## Which of the crystals that contain calcium comes closest to the wanted formation energy

Among 11 crystals that contain calcium, one is sought whose formation energy equals -0.69 eV/atom to within 0.10 eV/atom. Candidates are calculated one by one with r2SCAN in VASP.

For each candidate, the volume per atom is already available from previous calculations.

```
candidate             volume per atom (Å³)
SrCaPCl (P4/mmm)                    27.173
Ca2Si (antifluorite)                30.689
CaSn2Sb2 (P-3m1)                    32.157
Ca3WO6 (Fm-3m)                      13.775
CaSi2 (I4_1/amd)                    20.490
Ca2MgPN (P4/mmm)                    18.702
CaLaTiFeO6 (F-43m)                  11.792
SrCaZr2O6 (Cmmm)                    13.632
CaZn3O4 (R-3m)                      10.685
Ca2ScNbO6 (P4/mmm)                  12.918
Ca2Mg4Bi3Sb (P3m1)                  29.671
```

Among crystals that contain calcium, a larger volume per atom has mostly gone with a higher formation energy in earlier results. The choice of candidates follows this.

1. The calculation for CaSn2Sb2, the first candidate, yields -0.24 eV/atom.
2. To bring the value down, a candidate with a smaller volume per atom is taken: Ca2Mg4Bi3Sb, at 29.671 Å³. The result is -0.75 eV/atom.

The search is complete. This crystal is the one that was looked for.